This entry looks for an interlayer binding energy of 0.196 J/m², to within 0.010 J/m², among 10 sheets that contain sulfur, calculating one candidate at a time with MACE-MPA-0+D3(BJ) in MACE.

From earlier runs, the layer spacing of each candidate is as follows.

```
candidate	form	layer spacing (Å)
WTeS	turned 180°, S over a hollow	6.43
MoS2	turned 180°, S over Mo	6.13
SiSnCS	parallel, Sn over S	8.36
BiSbTe2S	turned 180°, Te over Te	10.76
GaInS2	parallel, S over a hollow	7.98
SnS2	parallel, S over Sn	5.71
MoTeS	turned 180°, S over Te	7.04
InS	parallel, S over S	8.83
WSeS	parallel, S over a hollow	6.48
GaInSeS	turned 180°, Se over a hollow	7.95
```

Within sheets that contain sulfur, earlier results mostly pair a larger layer spacing with a lower interlayer binding energy. The selection follows this. The search starts with MoTeS, whose interlayer binding energy comes out at 0.294 J/m². Too high. Next is GaInSeS, which has a larger layer spacing (7.95 Å), giving 0.329 J/m². GaInSeS moves the value away from the target, contrary to the rule of thumb. The layer spacing alone does not decide the outcome, so the search continues. With the value too high, InS comes next for its larger layer spacing of 8.83 Å, and it gives 0.193 J/m². Close enough to 0.196 J/m². This crystal is the one, found after three runs.